Zr3Al3C5 (P6_3/mmc): volume per atom as controlled by biaxial strain in the (0001) plane

The question addressed here is what biaxial strain in the (0001) plane gives Zr3Al3C5 (P6_3/mmc) a volume per atom of 12.06 Å³, to within 0.03 Å³. Each step is a calculation with PET-MAD-S 1.6, carried out in UPET. The available settings are limited to -1, 0, +1 and +2 %.

Run 1 is at +1 % and gives 12.42 Å³. It is known that stretching a crystal usually gives it more volume. As the value at this point was too high, 0 % was chosen next and returned 12.25 Å³. From a linear estimate the target should lie at roughly -1.1 %. The run is made at -1 %, the closest available setting, and returns 12.07 Å³. That lies close enough to 12.06 Å³, and the search stops after three runs.